This search covers 8 crystals of space group P-43m that contain antimony. It seeks a shear modulus of 19 GPa (tolerance 2 GPa) and calculates it with PET-OMat-S in UPET 0.3.1 for one candidate at a time. Earlier calculations give the following mean nearest-neighbour distance for the candidates.

```
candidate	mean nearest-neighbour distance (Å)
LuY3Ni4Sb4	2.731
Ga4SbP3	2.445
Zr3TiCo4Sb4	2.607
GaIn3Sb4	2.781
Zr4Co4BiSb3	2.643
Zr4Co4Sb3As	2.603
Al3GaSb4	2.697
In4Sb3As	2.778
```

Among crystals of space group P-43m that contain antimony, a larger mean nearest-neighbour distance has mostly gone with a lower shear modulus in earlier results, and the choice follows this.

LuY3Ni4Sb4 is run first and yields 60 GPa. The result exceeds the target, so the search moves to a larger mean nearest-neighbour distance: GaIn3Sb4 (2.781 Å) yields 18 GPa. This crystal is the one looked for, found after two runs.